Among 12 crystals that contain aluminium, we look for one whose formation energy equals -0.514 eV/atom within 0.080 eV/atom. VASP calculates the formation energy at the PBE level for one candidate at a time. We already know the mean nearest-neighbour distance of each candidate from earlier calculations, listed here.

```
candidate            mean nearest-neighbour distance (Å)
ScAl2Ga2In3O12 (R3)                                1.971
TiAlCo2 (P4/mmm)                                   2.530
LaSc2AlN4 (I-4m2)                                  2.180
Y2ScAl3N6 (C2/m)                                   2.148
AlGa5P2N4 (P3m1)                                   2.036
Sc4AlInN6 (Pmmn)                                   2.178
CrAlO3 (R3c)                                       1.900
YSc2Al2GaN6 (C2)                                   2.099
LiAlO2 (P4_12_12)                                  1.819
ScAl2 (cubic Laves)                                2.837
AlInCu2O4 (P-31m)                                  1.919
AlAuPt10P2 (Pmmm)                                  2.519
```

Among crystals that contain aluminium, those with a larger mean nearest-neighbour distance mostly have a higher formation energy, according to earlier results. We use this to choose the next candidate. The search begins with LaSc2AlN4. Its formation energy comes out at -1.174 eV/atom. The value undershoots, so we select TiAlCo2, whose mean nearest-neighbour distance of 2.530 Å is larger. This gives -0.540 eV/atom. This crystal satisfies the target of -0.514 eV/atom within the tolerance, and the search closes after two runs.